At which biaxial strain in the (010) plane does the density of TiTaSi3Ge (C222) reach 7.79 g/cm³, within 0.03 g/cm³? We answer this with r2SCAN calculations in GPAW 26.7.0. Only the settings -4.5, -3, -1.5 and 0 % are available, so the search is limited to these values.

At 0 %, the first result is 7.27 g/cm³.

The current value is too low. From physics, stretching a crystal usually lowers its density. That points us to -1.5 %, and the run gives 7.46 g/cm³.

A straight line through the last two runs reaches the target at about -4.1 %. The nearest available setting is -4.5 %, which gives 7.80 g/cm³.

That result is close enough to the target of 7.79 g/cm³, and we stop after three runs.